For Zr3Ga2 (P4/mbm), the biaxial strain in the (001) plane that brings the density of states near the Fermi level to 1.04 states/eV per atom within 0.01 states/eV per atom was sought through calculations with PBEsol in VASP 6.6.1. Calculations can be performed only at the following settings: -1.5, -0.75, 0, +0.75 and +1.5 %.

Initially, a value of 1.08 states/eV per atom was obtained at 0 %. The result exceeds the target. Since one run cannot indicate the direction, a further run was made at +0.75 %, which yielded 1.07 states/eV per atom. The direction proved correct but the step too small, and a further run at +1.5 % gave 1.04 states/eV per atom. This lies within the tolerance, and the search was ended after three runs.